Finding a crystal with a given band gap among crystals of space group P6_3mc that contain tellurium

Our task is to find a crystal. It should have a band gap of 0.7 eV, within 0.1 eV. The candidates are 10 crystals of space group P6_3mc that contain tellurium, and we calculate them one by one with PBE in the unnamed plane-wave code.

For each candidate, the volume per atom has been calculated before. These values are collected below.

| candidate | volume per atom (Å³) |
|---|---|
| HgTe | 36.8 |
| Cd3TeSe2 | 31.9 |
| MgZn2Te3 | 31.1 |
| Cd3Te2Se | 34.0 |
| CdHg2Te3 | 36.7 |
| Zn2BeTe3 | 27.2 |
| Mg2ZnTe3 | 32.8 |
| ZnBe2Te3 | 24.9 |
| Zn2CdTe3 | 31.7 |
| Te | 48.1 |

We can use earlier results for crystals of space group P6_3mc that contain tellurium. In these, a larger volume per atom usually comes with a smaller band gap. So the volume per atom helps us choose.

1. The first candidate is Zn2BeTe3. Its band gap comes out as 1.6 eV.
2. The value lies above the target. The next candidate should have a larger volume per atom. Cd3Te2Se has 34.0 Å³, and it gives 0.3 eV.
3. By a straight line through the last two points, the target lies near 31.9 Å³ in volume per atom. Cd3TeSe2 (31.9 Å³) is nearest and gives 0.1 eV.
4. The result for Cd3TeSe2 moved away from the target. This goes against the rule of thumb. So the volume per atom is not all that counts. We continue the search. Since the value is too low, I chose MgZn2Te3, with a volume per atom of 31.1 Å³, which is smaller. The result is 1.2 eV.
5. This result is too high. So we pick a crystal with a larger volume per atom. We choose Zn2CdTe3, whose volume per atom is 31.7 Å³. It gives 0.7 eV.

This is the crystal we were looking for. The search stops here.